The volume per atom of ZrHf3Ti2N6 (Pm) was calculated with UPET at the PET-OMAD-S level for several values of the biaxial strain in the (001) plane, until a value of 10.87 Å³ was reached within 0.02 Å³. Runs can be performed only at the settings -1.5, -0.75, 0, +0.75 and +1.5 %, and no intermediate values are accessible.

The first calculation, performed at 0 %, yielded 10.79 Å³. The value obtained so far was too low. Since stretching a crystal usually gives it more volume, the search moved to +1.5 %, which gave 10.97 Å³. The target is reached at about +0.67 % according to a straight line through the last two results. At +0.75 %, the closest available setting, 10.88 Å³ was found. Agreement within the tolerance was thereby reached after three runs, and the search was ended.